## Strain along [100] under uniaxial stress and the volume per atom of Zr2HfNb2C2N3 (Imm2)

For Zr2HfNb2C2N3 (Imm2), the strain along [100] under uniaxial stress is sought at which the volume per atom equals 11.52 Å³, with a tolerance of 0.01 Å³. The values are obtained from calculations with PBEsol in VASP. Only the settings 0, +0.8, +1.6 and +2.4 % are accessible to calculation.

A first calculation is carried out at 0 % and returns 11.48 Å³. It is known that stretching a crystal usually gives it more volume. As the value at this stage is too low, the search proceeds to +0.8 %, which gives 11.53 Å³. The target is thereby reached within the tolerance, and the search closes after two runs.